## Matching a required Fermi velocity within crystals of space group P-6m2

The target is a Fermi velocity of 6.4 ×10⁵ m/s, with a tolerance of 0.3 ×10⁵ m/s, among 8 crystals of space group P-6m2. Each candidate is calculated separately with PBEsol in Elk. All geometries come from an earlier relaxation with r2SCAN.

Here is the mean atomic mass for all candidates, which was known beforehand.

| candidate | mean atomic mass (u) |
|---|---|
| BaAlSi | 64.1 |
| Cu2AgSn | 88.4 |
| TiTaSi2 | 71.2 |
| Cu2AuSn | 110.7 |
| TiMoN2 | 43.0 |
| HfMoN2 | 75.6 |
| AgAu2Sn | 155.1 |
| Au2PdSn | 154.8 |

Among crystals of space group P-6m2, a higher mean atomic mass has mostly gone with a higher Fermi velocity in earlier results, so the next candidate is chosen accordingly.

1. The search begins with TiMoN2, which gives 2.5 ×10⁵ m/s.
2. To bring the value up, the next candidate has a higher mean atomic mass: Cu2AgSn (88.4 u). The result is 9.3 ×10⁵ m/s.
3. Drawing a straight line through the last two results gives a mean atomic mass of roughly 69.0 u. The closest remaining match is TiTaSi2 at 71.2 u, with a result of 6.3 ×10⁵ m/s.

TiTaSi2 meets the target of 6.4 ×10⁵ m/s with 6.3 ×10⁵ m/s, after three runs.